**A screen of crystals that contain barium for a desired volume per atom**

This section seeks, among 9 crystals that contain barium, a crystal whose volume per atom equals 38.987 Å³ to within 1.000 Å³, with each candidate calculated in turn using MACE-MPA-0 as implemented in MACE. Already known for each candidate is the mean atomic mass, which the following table lists.

```
candidate              mean atomic mass (u)
BaSrPI (R3m)                           95.7
Ba2CdSe3 (Pnma)                       104.0
Ba3Ti2NbO9 (Cmmm)                      49.6
Ba3LaRu2O9 (P6_3/mmc)                  59.8
Ba4As2O (I4/mmm)                      102.2
BaCa2Sb2 (Cmc2_1)                      92.2
BaSn (Cmcm)                           128.0
BaAl2PbO6 (R32)                        49.4
Ba2PbP2 (P-4m2)                       108.8
```

Earlier results for crystals that contain barium show that those with a higher mean atomic mass mostly have a larger volume per atom, and this trend guides the choice of candidates.

The search begins with Ba2PbP2, whose volume per atom comes out as 33.871 Å³. With the value too low, the next choice is BaSn, which has a higher mean atomic mass of 128.0 u and gives 39.644 Å³. This crystal thus meets the target of 38.987 Å³, which concludes the search.